For WMoSe4 (single layer), the share of Se replaced by S is varied until the lattice parameter a comes within 0.01 Å of 3.32 Å, with each setting calculated in VASP at the r2SCAN level. Runs are restricted to the settings 0, 25, 50, 75 and 100 %.

The initial setting is 25 %, for which the calculation gives 3.29 Å. The value obtained so far lies below the target. To determine the direction in which to proceed, a run at 50 % is added, and 3.25 Å is obtained. The last two runs are joined by a straight line, which meets the target at roughly 6 %. A run at 0 %, the nearest available setting, yields 3.32 Å. With this result inside the tolerance, the search is complete after three runs.